The volume per atom of LiCl (rock salt) should come to 15.720 Å³, within 0.040 Å³. The question is which biaxial strain in the (110) plane achieves this. Runs with LDA in Quantum ESPRESSO are used to find out. Only -2, -1, 0, +1 and +2 % can be used. Other settings are not available for runs.

First run: at -2 %, the value is 14.872 Å³. So far the result is too low. Since stretching a crystal usually gives it more volume, the search moves to 0 %. That run gives 15.293 Å³.

The last two runs suggest, on a straight line, a setting of about +2.0 %. The nearest available one is +2 %. At +2 %, the value is 15.744 Å³. The result meets the target of 15.720 Å³ within the tolerance. The search stops after three runs.

The table lists all runs described above. They appear in the order they were made.

```
strain (%)  volume per atom (Å³)
-2                        14.872
0                         15.293
2                         15.744
```